Calculations with PBEsol in VASP were used to find at which share of P replaced by As the Debye temperature of GaP (zinc blende) came to 333 K, within 5 K. The available settings were limited to 0, 25, 50, 75 and 100 %, and no runs were made at other values.

At 50 %, the starting point, the result was 378 K.

The result exceeded the target, but one run alone did not indicate the direction. A second run at 75 % gave 354 K.

A linear estimate from the last two runs gave about 97 %, and the calculation was therefore made at 100 %, the nearest setting, yielding 332 K.

With this value inside the tolerance, the search was complete after three runs.